At which strain along [001] under uniaxial stress does the volume per atom of CaSn3 (Cu3Au type) reach 26.803 Å³, within 0.020 Å³? We answer this with r2SCAN calculations in VASP 6.6.1. No setting other than 0, +1, +2 and +3 % can be sampled.

The first run, at 0 %, gives 26.655 Å³. +2 % is chosen next because the value is too low and stretching a crystal usually gives it more volume. This run gives 26.850 Å³. With the target bracketed by 0 % and +2 %, the next run is at +1 %. It yields 26.741 Å³. The target of 26.803 Å³ is bracketed by the neighbouring settings +1 % and +2 %, and no setting lies in between. Of the two, +2 % comes closer with 26.850 Å³, still outside the tolerance. Linear interpolation suggests about +1.6 %.

The runs, in the order carried out, are collected in the following table.

```
strain (%)	volume per atom (Å³)
0	26.655
2	26.850
1	26.741
```